The target is a density of 6.28 g/cm³ for VCrH (Cm), within 0.01 g/cm³. The setting to vary is the biaxial strain in the (001) plane. Each run uses PBE in VASP. Runs are possible only at 0, +1.5, +3 and +4.5 %.

The calculation at 0 % comes first. It gives 6.38 g/cm³. So far the value is too high. Since stretching a crystal usually lowers its density, we move to +3 %. The result is 6.18 g/cm³. A linear estimate from the last two runs gives about +1.5 %. The closest setting we can use is +1.5 %. The result is 6.28 g/cm³. The result is close enough to 6.28 g/cm³. The search ends after three runs.